Which of 11 crystals that contain aluminium has a minimum optical phonon frequency of 175.64 cm⁻¹, within 5.00 cm⁻¹? Candidates are calculated one at a time with PET-OMAD-S+D3(BJ) in UPET.

The following mean nearest-neighbour distances come from earlier calculations on the candidates.

```
candidate    structure  mean nearest-neighbour distance (Å)
AlInP2           P-4m2                                 2.40
NaAlSi2N4          I-4                                 1.82
Al3AsP2           Imm2                                 2.36
AlGaInAs3           Cm                                 2.46
GaAlP2             R3m                                 2.34
Al2Ga3As2P3        R3m                                 2.36
ScAl2InN4        P-42m                                 1.96
Al5InP6             Cm                                 2.36
Al4SbAs3           R3m                                 2.46
Al2SeS           P-3m1                                 2.37
Al2GaSb3          P3m1                                 2.62
```

For crystals that contain aluminium, the minimum optical phonon frequency is mostly lower where the mean nearest-neighbour distance is larger, according to earlier results. The next candidate is chosen on this basis.

First, Al5InP6 is calculated. Its minimum optical phonon frequency is 72.23 cm⁻¹. This is too low, so the next candidate has a smaller mean nearest-neighbour distance: ScAl2InN4, with 1.96 Å. It gives 172.78 cm⁻¹. This is the crystal being looked for. The search ends after two runs.